For SnS2 (P6_3mc), the number of layers is sought that yields a minimum direct gap of 1.798 eV, with a tolerance of 0.020 eV. Answers are obtained from PBE+D3 calculations carried out with Quantum ESPRESSO. The crystal structures entering these calculations had been optimized with PBE+D3(BJ). Calculations could be carried out only at 1, 2, 3 and 4 layers.

The search starts at 3 layers and returns 1.553 eV. Because the value is too low and one run alone does not reveal which way to proceed, a second calculation at 4 layers is carried out. It returns 1.501 eV. The result departed further from the target, so 1 layer, on the other side, is tried next. It returns 1.803 eV. This falls within the tolerance, and the search is accordingly concluded.